## How the shear strain between [010] and [100] can be chosen to give CsRbGa6 (Cm) a set mean nearest-neighbour distance

The question for CsRbGa6 (Cm) is this: at which shear strain between [010] and [100] does its mean nearest-neighbour distance come to 2.8652 Å, within 0.0010 Å? Calculations with SevenNet-l3i5 in SevenNet will tell us. In answering this, we are restricted to the settings at which a run can be made, namely 0, +1.8, +3.6 and +5.4 %.

We begin at 0 %, where the calculation yields 2.8765 Å. The first run was made at one end of the range of settings, and its value came out too high. Only settings on one side of it are left to try, so we turn next to +3.6 %, which gives 2.8652 Å. Since this is within the tolerance of the target, the search ends at this point.